# Search over biaxial strain in the (0001) plane for the mean nearest-neighbour distance of Ga2TeSe (P-6m2)

Goal: find the biaxial strain in the (0001) plane at which Ga2TeSe (P-6m2) has a mean nearest-neighbour distance of 2.474 Å, within 0.002 Å. We use LDA calculations in CP2K 2026.2. The data set covers -2.4, -1.2, 0, +1.2 and +2.4 % and no other settings.

The search begins at 0 %, with a result of 2.480 Å. The last value was too high. It is known that stretching a crystal usually moves its atoms apart. The next run therefore uses -1.2 %, and the result is 2.473 Å. This is within the tolerance. The search ends here. Interpolating between the runs gives about -1.03 % for exactly 2.474 Å.